At which share of Sn replaced by Pb does the mean nearest-neighbour distance of SnSe (rock salt) equal 3.033 Å, within 0.004 Å? PET-OMAD-S calculations in UPET are used to answer this. Runs are available at 0, 25, 50, 75 and 100 % and at no intermediate or further settings.

Starting at 0 %, the calculated value is 2.973 Å. The first run used a setting at one end of the available range, and the result was too low. Only settings on one side are therefore left, and 25 % was run next. It gave 2.994 Å.

Drawing a straight line through the last two points puts the target near 71 %. The run at 75 %, the nearest available setting, gives 3.035 Å. This meets the target within the tolerance. The search stops here, with three runs made in total.